At which biaxial strain in its plane does the mean nearest-neighbour distance of ZrHf2TiBr4N4 (single layer) reach 2.2820 Å, within 0.0010 Å? Calculations with PET-OMat-S+D3(BJ) in UPET answer this question. Only the following settings are available for the runs: 0, +0.75, +1.5 and +2.25 %.

A first run at 0 % results in 2.2741 Å. So far the value is too low. Since stretching a crystal usually moves its atoms apart, the next setting lies on the side that corrects this, and +1.5 % gives 2.2904 Å. According to a straight line through the last two runs, about +0.73 % should meet the target. The run at +0.75 %, the closest setting, gives 2.2822 Å. With this, the search is complete after three runs.